Finding the biaxial strain in the (11-20) plane that gives Al2Ga3InN6 (R3) the wanted mean nearest-neighbour distance

I looked for the biaxial strain in the (11-20) plane that brings the mean nearest-neighbour distance of Al2Ga3InN6 (R3) to 1.9248 Å, within 0.0020 Å, using PBEsol in VASP 6.6.1. For reference, the setup only allows runs at -3, -2, -1 and 0 %.

I started at 0 % and got 1.9295 Å. The current value is too high, and stretching a crystal usually moves its atoms apart. That makes −1 % the sensible next step. It gave 1.9209 Å. So the search ends without a match. The results for −1 % and 0 % bracket 1.9248 Å, but both are outside the tolerance. The nearest is −1 % at 1.9209 Å, and a linear interpolation suggests the target would be reached at about −0.5 %.